A chosen lattice parameter c for Al4InSb5 (R3m), reached by varying the pressure

The aim is to find the pressure at which Al4InSb5 (R3m) has a lattice parameter c of 54.129 Å, to within 0.070 Å. The runs use PET-OMat-S in UPET. Only a fixed set of settings can be run here: 0, 1, 2 and 3 GPa.

The search begins at 3 GPa, with a result of 53.672 Å.

So far the result is too low. We know that pressure usually shortens the lattice parameters. That points to 2 GPa, which gives 53.972 Å.

The direction is right but the step was too short. Going further, to 1 GPa, gives 54.313 Å.

No setting meets the target. 1 GPa and 2 GPa are neighbours, and 54.129 Å lies between their results, but neither is within the tolerance. The closest is 2 GPa, at 53.972 Å. A straight line between the two reaches 54.129 Å at about 1.5 GPa.

Below is a summary of the runs, in the sequence they were carried out.

```
pressure (GPa)   c (Å)
3               53.672
2               53.972
1               54.313
```